We search 12 crystals of three elements for an estimated Vickers hardness of 4.2 GPa, allowing 0.1 GPa. The estimated Vickers hardness of each candidate is computed separately with MACE-MPA-0 in MACE.

Known values of the bulk modulus, from earlier calculations, are as follows:

| candidate | bulk modulus (GPa) |
|---|---|
| GaInSb2 (P-4m2) | 45.1 |
| GeSn6C5 (P31m) | 109.4 |
| Si2GeC (I-42d) | 114.7 |
| GaIn3Sb4 (Amm2) | 42.8 |
| AlIn2P3 (P3m1) | 77.5 |
| Si2Ge3Sn (I-4m2) | 63.8 |
| Si4GeSn (Cm) | 59.0 |
| Si5SnN8 (Pm) | 175.9 |
| AlIn2P3 (I-4m2) | 78.8 |
| Al3SbAs2 (I-4m2) | 67.3 |
| Al2InSb3 (P3m1) | 46.4 |
| SiGeSn2 (P-4m2) | 62.2 |

Among crystals of three elements, a higher bulk modulus has mostly gone with a higher estimated Vickers hardness in earlier results, and the search uses this as a guide.

The first candidate is SiGeSn2, and its estimated Vickers hardness comes out as 3.6 GPa. Too low. The next choice is Si2Ge3Sn, whose bulk modulus of 63.8 GPa is higher, and its result is 4.3 GPa. With this, the crystal that was looked for is found.